Which of 11 crystals that contain sulfur has a mean nearest-neighbour distance of 2.9285 Å, within 0.0100 Å? To answer this, the mean nearest-neighbour distance is calculated for one candidate at a time with SevenNet-l3i5+D3(BJ) in SevenNet 0.13.0.

The mean atomic mass of each candidate is already known and is listed below.

\begin{tabular}{lrr}
\hline
candidate & structure & mean atomic mass (u) \\
\hline
HfPtS4 & P2/m & 84 \\
AgBiSCl2 & Cmcm & 84 \\
Cs2S3 & Cmc2\_1 & 72 \\
Cs2SI3Br3 & R3m & 102 \\
AlGaTeS2 & Pmm2 & 58 \\
Zr2Se3S & Cm & 75 \\
BiSb3S6 & R3m & 77 \\
SnS2 & CdI2 type & 61 \\
Li2Ga2Se3S & C2 & 53 \\
CdS & rock salt & 72 \\
AlGaAg2S4 & I-42m & 55 \\
\hline
\end{tabular}

Previous work on crystals that contain sulfur shows that a higher mean atomic mass usually goes with a larger mean nearest-neighbour distance. Within crystals that contain sulfur, this serves as a guide when choosing which candidate to calculate.

First, Cs2S3 is calculated, giving a mean nearest-neighbour distance of 2.6286 Å.

Since the result falls short of the target, Cs2SI3Br3 is chosen next for its higher mean atomic mass of 102 u. Its value is 2.9240 Å.

The search therefore ends here, after two runs, with this crystal as the answer.